Suppose we need the volume per atom of Zn2CdS3 (I-4m2) to be 20.68 Å³, to within 0.02 Å³. At which biaxial strain in the (001) plane does that happen? Calculations with LDA in CP2K 2026.2 can tell us. In this tutorial, the only settings we can run are 0, +0.75, +1.5 and +2.25 %.

Our first try is at 0 %, and it gives 20.46 Å³. So far the value is too low. Since stretching a crystal usually gives it more volume, the next setting should lie on the side this points to, so we try +0.75 %. It gives 20.57 Å³. From the last two runs, a linear estimate puts the target at roughly +1.50 %. We take +1.5 %, the nearest available setting, and obtain 20.67 Å³. This meets the target of 20.68 Å³: at +1.5 %, the result is 20.67 Å³, found after three runs in total.